Among 15 crystals that contain aluminium, a crystal with a maximum zone-centre phonon frequency without LO shift of 710.7 cm⁻¹, within 20.0 cm⁻¹, was sought. Candidates were calculated one after another with MACE-MPA-0 in MACE. Each candidate's mean atomic mass was available in advance and is shown in the table below.

| candidate | mean atomic mass (u) |
|---|---|
| Al3AsP2 (P3m1) | 36.30 |
| Ca2AlAgTe4 (I-42m) | 90.68 |
| MgHfAl2O6 (P4/mmm) | 35.28 |
| La2Al4Ag3Au3 (Amm2) | 108.36 |
| ScAlBi2O6 (C2/m) | 58.59 |
| AlGa2Sb2As (P3m1) | 80.81 |
| ZrAl3 (Cu3Au type) | 43.04 |
| YAlBi2O6 (P4/mmm) | 62.98 |
| Al8CoNi4Cu (P2/m) | 40.94 |
| YAl2GaN4 (I4/mmm) | 33.58 |
| Ta2Al5Ru (P4/mmm) | 74.73 |
| AlIn2RuO6 (R-3) | 45.37 |
| AlInSbN (P3m1) | 69.39 |
| Al4SiO8 (C2/m) | 20.31 |
| AlIn5N6 (Pmm2) | 57.09 |

In selecting candidates, I relied on the trend found earlier for crystals that contain aluminium: those with a higher mean atomic mass mostly showed a lower maximum zone-centre phonon frequency without LO shift.

The first candidate was Al8CoNi4Cu, whose maximum zone-centre phonon frequency without LO shift came out as 351.2 cm⁻¹. The result was too low. A candidate with a lower mean atomic mass was therefore chosen, Al4SiO8 at 20.31 u, and it gave 896.7 cm⁻¹. A straight line through the last two results gave about 27.34 u for the mean atomic mass at the target. The candidate left closest to this was YAl2GaN4, at 33.58 u, and it gave 717.0 cm⁻¹. This was the crystal that had been sought, and the search ended there.